# Screening crystals that contain sulfur for a target formation energy

Which of the 8 crystals that contain sulfur reaches a formation energy of -0.297 eV/atom, within 0.020 eV/atom? To answer this, LDA calculations in CP2K 2026.2 are run for one candidate at a time. Each candidate's mean nearest-neighbour distance, known from earlier calculations, appears in the following table.

```
candidate          mean nearest-neighbour distance (Å)
Cd2SeS (Amm2)                                    2.649
GaGeSbS4 (I-4m2)                                 2.449
Sb4SeS (P3m1)                                    2.837
Cd4Te2SeS (P-42m)                                2.617
InTlS3 (R3m)                                     2.594
Sb2TeSeS (R3m)                                   2.820
ZnCd2S3 (Imm2)                                   2.372
ZnS (zinc blende)                                2.299
```

Among crystals that contain sulfur, a larger mean nearest-neighbour distance has mostly gone with a higher formation energy in earlier results. The choice of candidates follows this trend.

Starting with ZnCd2S3, the calculation gives -0.750 eV/atom. The value lies below the target, so the search turns to a larger mean nearest-neighbour distance and takes Cd2SeS, at 2.649 Å. This gives -0.383 eV/atom. Too low. Next comes Sb2TeSeS, whose mean nearest-neighbour distance is larger, at 2.820 Å, and its result is -0.171 eV/atom. Based on the results so far and the selection rule, the crystal sought should have a mean nearest-neighbour distance between 2.649 Å and 2.820 Å. None of the candidates not yet tried lies there, so the search closes after three runs without a match. The closest computed value belonged to Cd2SeS: -0.383 eV/atom.